## Finding the right strain along [001] under uniaxial stress for the mean nearest-neighbour distance of Sr2TiRuO6 (I4/m)

For Sr2TiRuO6 (I4/m), we want a mean nearest-neighbour distance of 2.1063 Å (within 0.0007 Å) and ask which strain along [001] under uniaxial stress gives it. Calculations with SevenNet-0 in SevenNet 0.13.0 were used to find out. Our choice was restricted to the settings we could actually run, which were -1.5, 0, +1.5 and +3 %.

The first run, at -1.5 %, gives 2.0982 Å.
Since stretching a crystal usually moves its atoms apart and our value was too low, it made sense to try 0 % next. That run gave 2.1062 Å.
We stopped here, since this result is within the tolerance. In total the search took two runs.